Which of 12 films that contain silver has an electron affinity of 3.43 eV, within 0.08 eV? Candidates are calculated one at a time with PBE in CP2K. All calculations use structures relaxed earlier with PBEsol.

The table lists the band gap for each candidate, taken from earlier calculations.

| candidate | crystal structure | film | band gap (eV) |
|---|---|---|---|
| AgBiTeO(100) | P4/nmm | 8.1 Å | 0.343 |
| ScAgS2(11-20) | R3m | 3.7 Å | 1.999 |
| LaAgSO(100) | P4/nmm | 8.1 Å | 1.292 |
| AgP2(001) | P2_1/c | 14.2 Å | 0.270 |
| Ag2S(100) | Cmcm | 4.6 Å | 2.060 |
| CuAgS(010) | Pnma | 7.9 Å | 1.442 |
| BaTiAg2Se4(010) | I222 | 11.2 Å | 0.704 |
| AgSbTe2(11-20) | R-3m | 4.3 Å | 0.655 |
| Ag2CO3(001) | P2_1/m | 14.8 Å | 0.856 |
| AlAgS2(11-20) | P3m1 | 5.2 Å | 0.869 |
| GaAgO2(11-20) | P3m1 | 9.4 Å | 0.327 |
| GaAgBrN(11-20) | R3m | 10.0 Å | 0.727 |

Within films that contain silver, candidates with a larger band gap have mostly shown a smaller electron affinity in earlier results, which directs the selection.

1. LaAgSO(100) comes first and gives 2.72 eV.
2. Since the value is too low, the next candidate is BaTiAg2Se4(010), whose band gap is smaller (0.704 eV). Result: 4.81 eV.
3. From a straight line through the last two runs, the target lies near a band gap of 1.092 eV. AlAgS2(11-20) (0.869 eV) is nearest among the rest and gives 4.66 eV.

The search ended without a match. Based on the results so far and the search rule, the wanted crystal should have a band gap between 0.869 eV and 1.292 eV, but no untried candidate falls in that range. The closest result was that of LaAgSO(100), at 2.72 eV.